## Finding a crystal with a given substitution energy among arsenic-doped crystals

In this example we search among 11 arsenic-doped crystals. The goal is a substitution energy of 1.23 eV, within 0.20 eV. We run SevenNet-0+D3(BJ) calculations in SevenNet, one candidate after another. Earlier calculations give the change in volume per atom of each candidate. The table below lists these values.

| candidate | crystal structure | defect | change in volume (%) |
|---|---|---|---|
| GaInTeSe | P3m1 | As-doped, cell of 32 atoms | -1.1 |
| Mg6ZnCdO8 | P4/mmm | As-doped, cell of 32 atoms | 11.0 |
| HfNb3O6 | R-3 | As-doped, cell of 40 atoms | 2.3 |
| Mo4TeSe4S3 | Pm | As-doped, cell of 24 atoms | 0.2 |
| SbTe | P-3m1 | As-doped, cell of 48 atoms | -0.7 |
| HfO2 | CdI2 type | As-doped, cell of 27 atoms | 6.5 |
| WTeSe | P6_3mc | As-doped, cell of 24 atoms | 0.0 |
| ZrSnS4 | P2/m | As-doped, cell of 24 atoms | 0.0 |
| Sb4Te5Se | R3m | As-doped, cell of 40 atoms | -0.5 |
| Sb2TeSe2 | R3m | As-doped, cell of 35 atoms | -0.6 |
| Bi3Sb3Te5Se4 | P1 | As-doped, cell of 30 atoms | -0.1 |

Earlier work on arsenic-doped crystals gives us a hint. If the change in volume per atom is larger, the substitution energy is mostly higher as well. We follow this hint when choosing.

We start with As-doped WTeSe. The calculation gives 0.81 eV. This falls short of the target. Next we look for a larger change in volume per atom. We take As-doped Mo4TeSe4S3, whose change in volume per atom is 0.2 %. It yields 0.88 eV. The target is higher than this. We move to a crystal with a larger change in volume per atom. That is As-doped HfNb3O6, at 2.3 %. The result is 5.81 eV. After three runs, the search has not found the crystal it was looking for. The search rule and the results so far both point to a change in volume per atom between 0.2 % and 2.3 %. We checked the remaining candidates against this range. None of them falls inside it. For comparison, the closest result was 0.88 eV, for As-doped Mo4TeSe4S3.